We determine the pressure at which the change in volume per atom of Mg2TiO4 (spinel) reaches -5.730 %, within 0.200 %, using PBE calculations in VASP. Calculations are available only at 2.5, 5, 7.5 and 10 GPa.

A first run at 5 GPa returns -3.011 %. The result lies above the target. To establish the direction, a second run at 7.5 GPa is needed, and it gives -4.357 %. Drawing a straight line through the last two results gives about 10.1 GPa for the target. At 10 GPa, the nearest setting available, the result is -5.612 %. This value falls within the tolerance, and no further runs are needed.